One at a time, 14 crystals that contain cobalt are calculated with EAM in LAMMPS until one shows a longitudinal speed of sound of 6.777 km/s, within 0.050 km/s.

The table below summarises the mean nearest-neighbour distance of the candidates, known from earlier calculations.

```
candidate	mean nearest-neighbour distance (Å)
CoNiPt4 (P4/mmm)	2.60
Fe2CoAu (Pmmm)	2.54
CoCu (R-3m)	2.52
Co3Ni2Pt3 (Pmm2)	2.54
Fe6CoPt (Amm2)	2.45
FeCoNi (Imm2)	2.50
Co3NiCu (R3m)	2.50
Co4Ni2Cu5Pt (Pmm2)	2.50
FeCoNiPd (Pmm2)	2.53
CoCu2 (C2/m)	2.52
Fe2CoNi3Pt2 (Pmmm)	2.54
AlCo (CsCl type)	2.42
CoNi6Cu (P4/mmm)	2.49
AlCo2Cu (P3m1)	2.52
```

Among crystals that contain cobalt, a larger mean nearest-neighbour distance has mostly gone with a lower longitudinal speed of sound in earlier results, and this guides the search.

Calculated first, Fe2CoNi3Pt2 gives 4.457 km/s. Next, because the value is too low, comes AlCo, whose mean nearest-neighbour distance of 2.42 Å is smaller. Its result is 6.772 km/s. The crystal thus meets the target within the tolerance, and the search ended.